For Si3Sn (Pmn2_1), we search for the thickness of a hydrogen-capped film with (100) faces that gives a minimum direct gap of 1.183 eV within 0.050 eV. The calculations use r2SCAN in GPAW. Only the settings 4, 6, 8.1 and 10.1 Å are open to calculation.

The first run, at 6 Å, gives 1.641 eV.

Since the result is too high and one run does not fix the direction, a second run follows at 10.1 Å. It gives 1.207 eV. With this value inside the tolerance, no further run is needed.